Choice of shear strain between [0001] and [1-100] for a target mean nearest-neighbour distance in HfTi2TaN4 (P3m1)

For HfTi2TaN4 (P3m1), the mean nearest-neighbour distance is to be brought to 2.1281 Å, within 0.0020 Å, by choice of shear strain between [0001] and [1-100]. Each run is a calculation with PBE in VASP. Admissible settings: 0, +1.8, +3.6 and +5.4 %. No intermediate values can be computed.

The first run, at 0 %, gives 2.1748 Å. The first run lies at a limit of the range, and its result is too high. Only one direction is left. The run at +3.6 % gives 2.1439 Å. A line through the last two points meets the target at about +5.4 %. The run at +5.4 %, the nearest setting, yields 2.1286 Å. This meets the target 2.1281 Å within the tolerance. The search ends, having taken three runs.